Search over pressure for a chosen band gap of Cs2AgBiBr6 (Fm-3m)

Question: at which pressure does the band gap of Cs2AgBiBr6 (Fm-3m) reach 2.749 eV, within 0.010 eV? I answer it with PBE0@PBE calculations in GPAW. Structure relaxation was done earlier, with PBEsol. I can only run the calculations at 0, 1.5, 3 and 4.5 GPa.

The first setting I try is 1.5 GPa. Result: 2.638 eV. Too low, and the direction is unknown after one run. Second run at 3 GPa: 2.544 eV. A straight line through the last two runs reaches the target at about -0.3 GPa. The nearest available setting is 0 GPa, which gives 2.751 eV. Close enough to 2.749 eV. I stop the search after three runs.